Here the task is to tune the biaxial strain in the (001) plane until the mean nearest-neighbour distance of In2AsP (P-4m2) is 2.602 Å, within 0.001 Å. The runs are done with GFN1-xTB in tblite 0.8.0. In this exercise, calculations are limited to -2.4, -1.2, 0, +1.2 and +2.4 %.

Starting at 0 %, we obtain 2.595 Å.

At this point the result is too low, and stretching a crystal usually moves its atoms apart. The search therefore continues with +2.4 %, which yields 2.610 Å.

A straight line through the last two runs reaches the target at about +1.1 %. The nearest available setting is +1.2 %, which gives 2.602 Å.

That meets the target of 2.602 Å within the tolerance, and the search ends.